**Search over pressure for the target Fermi velocity of VB2 (P6/mmm)**

The task is to determine the pressure that brings the Fermi velocity of VB2 (P6/mmm) to 5.409 ×10⁵ m/s within 0.020 ×10⁵ m/s. All runs use LDA in SIESTA 5.4.2. Only the settings 0, 5, 10 and 15 GPa can be run.

Starting at 10 GPa, the calculation gives 5.355 ×10⁵ m/s. The value is too low, and the direction of change is not yet known. A second run at 5 GPa gives 5.262 ×10⁵ m/s. From a straight line through the two latest results, the target falls at roughly 12.9 GPa. The closest available setting is 15 GPa. It yields 5.449 ×10⁵ m/s. The results for the adjacent settings 10 GPa and 15 GPa enclose 5.409 ×10⁵ m/s, yet each lies outside the tolerance. The closest result belongs to 15 GPa and amounts to 5.449 ×10⁵ m/s. Joining the two results by a straight line gives an estimate of about 12.9 GPa for the target.

All runs described above are listed below in the order in which they were made.

| pressure (GPa) | mean Fermi velocity (×10⁵ m/s) |
|---|---|
| 10 | 5.355 |
| 5 | 5.262 |
| 15 | 5.449 |